### Dependence of the uniaxial stress of SrGe2PbO6 (Fm-3m) on strain along [111] under uniaxial stress

For SrGe2PbO6 (Fm-3m), the strain along [111] under uniaxial stress yielding a uniaxial stress of 4.237 GPa to within 0.400 GPa is sought. SevenNet-0 calculations with SevenNet are used for this purpose. The accessible settings were limited to -1.5, -0.75, +0.75 and +1.5 %, and no intermediate values were considered.

A value of -4.433 GPa results from the initial calculation at -1.5 %. The current value was too low. Given that more stretching needs more tensile stress, a run at -0.75 % was carried out, and -2.181 GPa was found. Linear estimation based on the last two runs gives a setting of about +1.39 %. The run at +1.5 %, the closest available, results in 4.173 GPa. The target of 4.237 GPa is thus met within the tolerance, and no further runs were required.